# Reaching a target in-plane stress in SnO (Pmn2_1) by adjusting the biaxial strain in the (001) plane

We want to find the biaxial strain in the (001) plane at which SnO (Pmn2_1) has an in-plane stress of 0.6 GPa, give or take 0.1 GPa. To find it, we run r2SCAN+rVV10 calculations in the unnamed plane-wave code. The available settings are limited to -2, -1, +1 and +2 %.

The first calculation is done at +2 %. It comes out at 1.0 GPa.
Our current value is too high, and more stretching needs more tensile stress. The search therefore moves to +1 %, which gives 0.5 GPa.
The result is close enough to the target, so we are done after two runs.